This entry searches 8 crystals of space group R-3 that contain oxygen for a mean nearest-neighbour distance of 2.1357 Å. A deviation of 0.0200 Å is accepted. Each candidate is calculated in turn with PBE in Quantum ESPRESSO 7.5. The table gives the known mean atomic mass for every candidate.

| candidate | mean atomic mass (u) |
|---|---|
| CaZnC2O6 | 22.5 |
| La2HfPbO6 | 76.0 |
| Y6MoO12 | 43.2 |
| Ir3RuO8 | 67.1 |
| La2ZrPbO6 | 67.2 |
| Li2HgSi2O6 | 33.3 |
| AgSbO3 | 55.5 |
| La3ScO6 | 55.8 |

The choice of candidate follows a rule for crystals of space group R-3 that contain oxygen. In earlier results, a higher mean atomic mass mostly came with a larger mean nearest-neighbour distance.

First, Y6MoO12 is calculated. It gives 2.1027 Å. A result that is too low calls for a higher mean atomic mass. The candidate AgSbO3 has 55.5 u. It yields 2.1036 Å. This is below the target. The next candidate should have a higher mean atomic mass. The choice is La3ScO6 (55.8 u), which gives 2.2354 Å. The search ends without a match. The results so far and the rule that guided the search place the wanted mean atomic mass between 55.5 u and 55.8 u. No untried candidate has a mean atomic mass in that range. The closest result was that of AgSbO3, at 2.1036 Å.